Here the target is a minimum direct gap of 0.287 eV for Sn4SeS3 (Imm2), within 0.010 eV, and the quantity we vary is the strain along [100] under uniaxial stress. Calculations are done with rev-vdW-DF2 in VASP. Keep in mind that calculations are available only at -3, -2, -1 and 0 %, so the answer has to be one of these settings.

At 0 %, the first calculation yields 0.508 eV. Result of the first run, at an extreme setting: too high. Settings on one side are therefore excluded, and -2 % is run next. It gives 0.372 eV. A straight line through the last two runs reaches the target at about -3.2 %. The nearest available setting is -3 %, which gives 0.287 eV. This is within the tolerance, so the search stops here.